One candidate at a time, the ionisation energy of 11 films with (001) faces that contain nitrogen is calculated with PBEsol in the unnamed plane-wave code until one lies within 0.1 eV of 4.8 eV.

Each candidate's mean nearest-neighbour distance, known from earlier calculations, appears in the following table.

| candidate | crystal structure | film | mean nearest-neighbour distance (Å) |
|---|---|---|---|
| Ca2VN3(001) | C2/c | 5.7 Å | 1.9446 |
| SiGeN2O(001) | P2_1 | 14.4 Å | 1.6994 |
| Sr2NF(001) | Fd-3m | 5.3 Å | 2.4577 |
| YSc2N3(001) | Immm | 9.8 Å | 2.1502 |
| ScN(001) | rock salt | 6.7 Å | 2.1785 |
| Sr10N5Cl2F3(001) | – | 13 Å, Cl at the surface | 2.5554 |
| GeN2(001) | Pa-3 | 11.7 Å | 1.6166 |
| BeInN(001) | Cmce | 5.0 Å | 1.7678 |
| Sr10Br2N5F3(001) | – | 13 Å, Br at the surface | 2.5701 |
| Ca2PN3(001) | Cmce | 5.6 Å | 1.8541 |
| AlN(001) | rock salt | 16.2 Å | 2.0156 |

The choice draws on earlier results for films with (001) faces that contain nitrogen: those with a larger mean nearest-neighbour distance mostly show a lower ionisation energy.

A first calculation, for Sr2NF(001), yields an ionisation energy of 2.3 eV.

Too low. Next comes SiGeN2O(001), whose mean nearest-neighbour distance is smaller, at 1.6994 Å, and its result is 6.5 eV.

A straight line through the last two results puts the target at a mean nearest-neighbour distance of about 2.0063 Å. Of those left, AlN(001) comes nearest (2.0156 Å), and it gives 4.8 eV.

This crystal is the one the search was looking for, found after three runs.